Determination of the biaxial strain in the (0001) plane at which LuY2ScO6 (P3m1) attains a specified band gap

Calculations with PBE in VASP are used to establish the biaxial strain in the (0001) plane that gives LuY2ScO6 (P3m1) a band gap of 3.661 eV, to within 0.004 eV. No settings other than -0.75, 0, +0.75 and +1.5 % are available for runs.

The search is begun at 0 %, where 3.628 eV is found.

The value is below the target, and the direction of change is not yet known, so +0.75 % is tried next. It gives 3.599 eV.

From a straight line through the two latest points, the target is expected at about -0.85 %. A run at -0.75 %, the nearest possible setting, gives 3.661 eV.

The target of 3.661 eV is thus reached within the tolerance, and the search ends here.